### Tuning the uniaxial stress of Hf3Nb4C3N4 (Cm) by strain along [010] under uniaxial stress

For Hf3Nb4C3N4 (Cm), the strain along [010] under uniaxial stress is varied until the uniaxial stress comes within 0.30 GPa of 1.64 GPa, with each setting calculated in SevenNet at the SevenNet-l3i5 level. Runs are possible at the following settings only: -1, -0.5, +0.5 and +1 %.

At -1 %, a value of -3.04 GPa is obtained in the first run. The next setting is -0.5 %, since the value so far is too low and more stretching needs more tensile stress. The run with -0.5 % returns -1.50 GPa. A straight line through the last two runs reaches the target at about +0.52 %. The nearest available setting, +0.5 %, is used next and gives 1.51 GPa. The search therefore ends, the target of 1.64 GPa having been reached within the tolerance after three runs.